Target formation energy: candidates among crystals that contain yttrium

Among 11 crystals that contain yttrium, we look for a formation energy of −0.89 eV/atom within 0.07 eV/atom, calculating one candidate after another with LDA in CP2K. Known values of the mean nearest-neighbour distance, from earlier calculations, are as follows:

| candidate | structure | mean nearest-neighbour distance (Å) |
|---|---|---|
| YScAl2N4 | Cm | 2.0525 |
| YSc6InN8 | C2/m | 2.2105 |
| YInMoGeS8 | I-4m2 | 2.2725 |
| YAl2Ga2InP6 | Cm | 2.3794 |
| KYMgN2 | P-4m2 | 2.3771 |
| YAlO3 | P6_3/mmc | 1.9094 |
| Y2Sc5AlN8 | C222 | 2.2059 |
| YSc2N3 | Immm | 2.2361 |
| YSc4N5 | C2/m | 2.2005 |
| Y2ScInN4 | R-3m | 2.3199 |
| YCo5 | P6/mmm | 2.4411 |

In earlier results for crystals that contain yttrium, the mean nearest-neighbour distance and the formation energy mostly rose together, with a larger mean nearest-neighbour distance matching a higher formation energy. This informs which candidate comes next.

We begin with YSc6InN8, which gives −2.03 eV/atom.

To raise the value, the next candidate has a larger mean nearest-neighbour distance. This is YAl2Ga2InP6 at 2.3794 Å, giving −0.49 eV/atom.

The straight line through the last two results reaches the target at a mean nearest-neighbour distance of about 2.3355 Å. Next is Y2ScInN4, whose mean nearest-neighbour distance of 2.3199 Å is nearest, and the result is −1.66 eV/atom.

A linear estimate from the last two results gives a mean nearest-neighbour distance of about 2.3591 Å. The closest remaining candidate is KYMgN2, at 2.3771 Å, which yields −0.88 eV/atom.

The result is close enough to −0.89 eV/atom, and this crystal completes the search.